The aim was to identify, among 10 indium-doped crystals, a crystal whose change in volume per atom equals 1.40 % to within 0.10 %. Calculations at the PBEsol level were run with VASP 6.6.1 for one candidate at a time. For each candidate, the distance to the site's neighbours was determined in earlier calculations. These values are listed in the following table.

```
candidate	crystal structure	defect	mean distance to neighbours (Å)
Lu2CdS4	spinel	In-doped, cell of 28 atoms	2.6328
SnO2	P4_2/mnm	In-doped, cell of 24 atoms	2.1421
Cu2AgSn	P-6m2	In-doped, cell of 32 atoms	2.6750
CdTe	wurtzite	In-doped, cell of 36 atoms	2.8954
Ge2SiN4	Cc	In-doped, cell of 28 atoms	2.0586
CaAl2	cubic Laves	In-doped, cell of 24 atoms	2.8889
IrO2	P4_2/mnm	In-doped, cell of 24 atoms	2.0894
Ag2SnPbSe4	I-4	In-doped, cell of 32 atoms	2.6064
GaAlAs2	P-4m2	In-doped, cell of 32 atoms	2.6037
Al2O3	R-3c	In-doped, cell of 40 atoms	2.1137
```

Earlier results for indium-doped crystals show that those with a larger distance to the site's neighbours mostly have a smaller change in volume per atom. This is used to guide the choice of candidates. The calculations began with In-doped Lu2CdS4, whose change in volume per atom came out as -0.17 %. Since the last result was too low, a candidate with a smaller distance to the site's neighbours was taken. For In-doped SnO2 (2.1421 Å), 1.56 % was obtained. A result above the target was obtained, so In-doped GaAlAs2 was selected, having a larger distance to the site's neighbours of 2.6037 Å. The calculation gave 1.36 %. This crystal is therefore the one that was sought, and the search is ended.